Sought here is the strain along [0001] under uniaxial stress that gives Si2Ge (P3m1) a volume per atom of 21.39 Å³ within 0.02 Å³. The values come from PET-OMat-S in UPET. At settings other than -3, -2, -1 and 0 %, no runs can be done.

With -1 % as the starting point, the value is 21.25 Å³.

The value so far is too low. Since stretching a crystal usually gives it more volume, the next run moves to 0 %, which gives 21.39 Å³. The target of 21.39 Å³ is met within the tolerance, and the search is complete after two runs.